Calculations with PBEsol in the unnamed plane-wave code are made for one candidate at a time, to find which of 16 crystals that contain germanium has a maximum zone-centre phonon frequency without LO shift of 421.50 cm⁻¹ within 20.00 cm⁻¹. Each candidate is listed below with its mean atomic mass, known in advance.

| candidate | structure | mean atomic mass (u) |
|---|---|---|
| Si7Ge | R3m | 33.7 |
| MgCu2GeTe4 | I-42m | 91.8 |
| SrCuAgGe2 | I-4m2 | 80.9 |
| Ti3GeO8 | Cmmm | 28.7 |
| Ru4Si3Ge | R3 | 70.1 |
| BaAuSi2Ge | I4mm | 92.6 |
| NiPdSiGe | P2_1/m | 66.5 |
| Co4Si3Ge | R3 | 49.1 |
| CoGe2 | fluorite | 68.1 |
| ZnGa2GeN4 | I-42m | 41.7 |
| SiGeO4 | P2_1 | 27.5 |
| Zn2GeO3 | P6_3mc | 41.9 |
| MnPd2Ge | Heusler | 85.1 |
| MgGeO3 | Cmcm | 29.0 |
| Ag2GeTeS2 | Imm2 | 80.0 |
| NaZnGe | P4/nmm | 53.7 |

It is known from earlier results for crystals that contain germanium that the maximum zone-centre phonon frequency without LO shift is mostly lower when the mean atomic mass is higher. The search is directed accordingly.

NiPdSiGe is calculated first and yields 363.49 cm⁻¹.

The value lies below the target. The next candidate, NaZnGe, has a lower mean atomic mass (53.7 u) and yields 195.54 cm⁻¹.

Contrary to the rule of thumb, NaZnGe gives a value further from the target, which shows that the mean atomic mass is not the only factor. The search goes on. As the value is too low, Si7Ge is calculated next, its mean atomic mass being lower at 33.7 u. The result is 500.47 cm⁻¹.

A mean atomic mass of about 38.9 u is estimated for the target by a straight line through the last two points. ZnGa2GeN4, with 41.7 u, comes nearest and yields 712.92 cm⁻¹.

With ZnGa2GeN4, the search moves away from the target despite the rule of thumb, indicating that the mean atomic mass is not all that counts. Further candidates are considered. As the value is too high, Co4Si3Ge is calculated next, its mean atomic mass being higher at 49.1 u. The result is 423.92 cm⁻¹.

The target value of 421.50 cm⁻¹ is reached with this crystal, after five runs in total.